# Search among films with (100) faces for a target ionisation energy

This entry searches 8 films with (100) faces for an ionisation energy of 6.05 eV within 0.09 eV. Each candidate is calculated in turn with PBE0@PBE in GPAW. Before these calculations, all structures had been relaxed with r2SCAN.

Known band gap of the candidates, from earlier calculations:

```
candidate      crystal structure    film  band gap (eV)
PbSbS2Br(100)               C2/m   6.8 Å          1.866
InI(100)                    Cmcm   7.1 Å          2.913
CaSO4(100)                  Cmcm  10.5 Å          8.239
K2HBrO(100)               P2_1/m  12.6 Å          5.670
HfNbNO3(100)                P2_1   9.9 Å          4.797
Cd2TeSe(100)              Pmn2_1   8.9 Å          2.940
BaClF(100)                P4/nmm   8.7 Å          7.017
Zn5SeS4(100)                Imm2   5.7 Å          4.097
```

Earlier results for films with (100) faces show that those with a larger band gap mostly have a higher ionisation energy. This trend guides the choice of candidates, and it applies only to films with (100) faces.

1. The search begins with BaClF(100), whose ionisation energy comes out at 7.71 eV.
2. This is too high, so a crystal with a smaller band gap is next: HfNbNO3(100), with 4.797 eV. It gives 8.25 eV.
3. HfNbNO3(100) goes against the expected trend and lands further from the target. The band gap alone does not decide, and the search goes on. The next candidate, PbSbS2Br(100), has a smaller band gap of 1.866 eV and gives 6.08 eV.

This crystal is the one sought, and the search ends after three runs.